On the pressure required for a chosen density in CoSi2 (fluorite)

The aim is to find the pressure that brings the density of CoSi2 (fluorite) to 5.14 g/cm³ with a tolerance of 0.01 g/cm³. Calculations are carried out at the r2SCAN level in GPAW 26.7.0. Runs are available exclusively at 0, 2, 4 and 6 GPa, and no intermediate settings were examined.

A first run is performed at 0 GPa and gives 5.05 g/cm³.
The present value is too low. Because pressure raises the density, the appropriate next setting is 2 GPa, and this yields 5.10 g/cm³.
From a linear estimate through the last two points, the target should lie at roughly 3.6 GPa. At 4 GPa, the closest available setting, we obtain 5.14 g/cm³.
As this matches 5.14 g/cm³ within the tolerance, the procedure is complete after three runs.